Which strain along [0001] under uniaxial stress brings the mean nearest-neighbour distance of AlGa2N3 (P3m1) to 1.930 Å, within 0.001 Å? Calculations with PBEsol in VASP can answer this. Runs are possible at 0, +0.8, +1.6 and +2.4 % and at no other settings.

At +1.6 %, the calculation gives 1.926 Å. At this point the result is too low. It is known that stretching a crystal usually moves its atoms apart, so the search moves to +2.4 %. This gives 1.930 Å. The result is within the tolerance, which ends the search after two runs.